## Search among crystals that contain nitrogen for a given band gap

The 12 candidates are crystals that contain nitrogen, and the aim is a band gap of 2.8 eV within 0.1 eV. Calculations use PBE+D3 in VASP, one candidate per run. The geometries used here come from an earlier relaxation with PBEsol.

Each candidate's mean atomic mass is known from the start. The values are as follows.

```
candidate	structure	mean atomic mass (u)
AgNO3	R3c	33.97
InN	zinc blende	64.41
GaAlN2	P3m1	31.18
Li3N	P6/mmm	8.71
Al2B2PN3	Cm	18.57
Ge2SiN4	P2_1/m	32.77
GaIn2AsN2	Imm2	67.05
Ga2AsN	R3m	57.09
Si3N4	I-43d	20.04
AlGa2In3AsN5	P3m1	54.65
GeSnN2	Ima2	54.84
Sn3N4	P6_3/m	58.88
```

The choice was guided by earlier results for crystals that contain nitrogen: where the mean atomic mass is higher, the band gap is mostly smaller. First candidate: InN. Result: 0.0 eV. Too low. Next comes Si3N4, whose mean atomic mass is lower (20.04 u). Result: 4.1 eV. Linear estimate: a mean atomic mass of about 34.11 u. Nearest remaining candidate: AgNO3, at 33.97 u. Result: 1.6 eV. A linear estimate from the last two results places the target near a mean atomic mass of 27.28 u. The closest remaining candidate, GaAlN2 at 31.18 u, gives 2.9 eV. The target of 2.8 eV is met by this crystal. The search is complete after four runs.